The in-plane stress of Si7Ge8Sn (Cm) is to be brought to -4.2 GPa, within 0.4 GPa. The required biaxial strain in the (100) plane is found by runs with GFN1-xTB, done in tblite. Runs are possible only at -2.4, -1.2, +1.2 and +2.4 %.

The first run is made at +2.4 %. It gives 3.3 GPa. The present value is too high. The side to search is set by a known relation: more stretching needs more tensile stress. Accordingly -1.2 % is used. It yields -1.9 GPa. A straight line through the last two runs reaches the target at about -2.8 %. The nearest available setting is -2.4 %. It gives -4.0 GPa. With this, the tolerance is met after three runs. No further runs are made.